This section describes how I searched for the biaxial strain in the (11-20) plane at which the band gap of Mg5HgSe2S4 (P3m1) equals 1.21 eV within 0.01 eV, with calculations at the PBEsol level in VASP. Only -4.5, -3, -1.5 and 0 % can be used as settings.

I started at −3 %, which gives 1.11 eV. The value is too low. Since one run alone does not indicate the direction, I tried 0 % next and obtained 1.21 eV. This is within the tolerance of the target, so I stopped the search here.